The aim here is to find the share of P replaced by Sb at which GaB3P4 (P-43m) has a longitudinal speed of sound of 7.74 km/s, to within 0.10 km/s. The runs were done with MACE-MPA-0 in MACE 0.3.16. Bear in mind that we can only look at 0, 25, 75 and 100 %, since those are the settings for which runs can be done here.

A first calculation at 25 % yields 6.16 km/s.

Too low so far, and one point is not enough to choose a direction. The second run, at 100 %, gives 4.86 km/s.

That moved away from the target. Going the other way, to 0 %, gives 7.67 km/s.

This is within the tolerance of the target, so the search stops here after three runs.